# The volume per atom of Al3Cu3Ag2 (C2/m) as a function of pressure

Calculations with PET-OMat-S in UPET are used to answer one question: at which pressure does Al3Cu3Ag2 (C2/m) reach a volume per atom of 14.7 Å³, within 0.1 Å³? The available settings are limited to 0, 2, 4 and 6 GPa. Other settings cannot be computed.

At 4 GPa, the starting point, the value comes out as 14.1 Å³. Here the result is too low. Since pressure lowers the volume per atom, we can tell where to look rather than guess. The next run uses 0 GPa, and it yields 14.7 Å³. That is close enough to 14.7 Å³, and we can stop here.